We want to find the biaxial strain in the (100) plane at which VWC2 (Pmm2) has a density of 10.781 g/cm³, to within 0.020 g/cm³. The calculations are done with revPBE in GPAW 26.7.0. Each run must use one of the settings -2.25, -1.5, -0.75 and 0 %. Other settings are not available.

We begin with −1.5 %, which yields 10.912 g/cm³.

Known from physics: stretching a crystal usually lowers its density. With the current value too high, the search moves to 0 % and obtains 10.651 g/cm³.

A straight line through the last two runs reaches the target at about −0.75 %. The nearest available setting is −0.75 %, which gives 10.780 g/cm³.

The result is within the tolerance, which completes the search. In total we made three runs.